This search fixes the biaxial strain in the (0001) plane for which Zr5C2N3 (R-3m) reaches an in-plane stress of 10.0 GPa, give or take 1.0 GPa. Calculations: SevenNet-l3i5, SevenNet 0.13.0. The only settings we can calculate are -2.4, -1.2, +1.2 and +2.4 %.

Starting point +1.2 %. Result: 4.9 GPa.

The current value is too low. Because more stretching needs more tensile stress, the search continues with +2.4 % and gets 9.5 GPa. That lies close enough to 10.0 GPa, and the search ends after two runs.